The question here is at which share of Sc replaced by Ga the volume per atom of ScN (rock salt) reaches 11.165 Å³, within 0.090 Å³. We answer it with PBEsol calculations in VASP. The available settings are limited to 0, 25, 50, 75 and 100 %.

Starting at 25 %, the result is 10.864 Å³. The result falls short of the target, but one point alone gives no direction. A second run at 0 % yields 11.182 Å³.

This lies within the tolerance around the target of 11.165 Å³, and the search stops after two runs. To hit 11.165 Å³ exactly, interpolation between the runs suggests a setting of about 1.3 %.